We want to find the biaxial strain in the (110) plane at which LiCl (rock salt) has a strain normal to the plane of -0.99 %, with a tolerance of 0.10 %. To do this, we run PET-OMAD-S calculations in UPET 0.3.1 at several settings. Keep in mind that the search is limited to the settings -2, -1, +1 and +2 %, because runs can only be carried out at these.

A first run at -2 % returns 1.25 %. The result so far is too high. Since a crystal that is stretched in a plane usually gets thinner across it, the next setting should lie on the side that corrects this, so we ran +1 %, which gave -0.50 %. A straight line through the last two runs reaches the target at about +1.8 %. The nearest available setting is +2 %, which gives -0.94 %. That is close enough to the target of -0.99 %, and no further runs were needed. In total the search took three runs.